### Search for a target band gap among crystals that contain zinc

Calculations with HSEsol in VASP, made for one candidate at a time, are used to identify which of 10 crystals that contain zinc has a band gap of 1.99 eV, within 0.09 eV. For the relaxation of the structures, which was done first, PBE was used. Listed below is the mean atomic mass of each candidate, known before the search.

```json
[
  {"candidate": "ZnGeN2 (P3m1)", "mean atomic mass (u)": 41.5},
  {"candidate": "HgZnTe2 (P3m1)", "mean atomic mass (u)": 130.3},
  {"candidate": "Zn2PbSeS2 (P3m1)", "mean atomic mass (u)": 80.2},
  {"candidate": "ZnBi3N (Pm-3m)", "mean atomic mass (u)": 141.3},
  {"candidate": "MgZn3O4 (Pm)", "mean atomic mass (u)": 35.6},
  {"candidate": "ZnHg2Te2S (P3m1)", "mean atomic mass (u)": 125.6},
  {"candidate": "ZnPbS2 (R-3m)", "mean atomic mass (u)": 84.2},
  {"candidate": "ZnCdSnO4 (Pmc2_1)", "mean atomic mass (u)": 51.5},
  {"candidate": "ZnCd4Te5 (Imm2)", "mean atomic mass (u)": 115.3},
  {"candidate": "Zn4Se3S (P-43m)", "mean atomic mass (u)": 66.3}
]
```

Previous results show a trend within crystals that contain zinc: a higher mean atomic mass mostly goes with a smaller band gap. The search uses this to choose.

For the first candidate, ZnBi3N, the band gap comes out as 0.00 eV.

Since the result falls short of the target, the next candidate is ZnCdSnO4, with a lower mean atomic mass of 51.5 u. Its result is 1.95 eV.

The result matches the target of 1.99 eV within the tolerance, so this is the crystal that was looked for.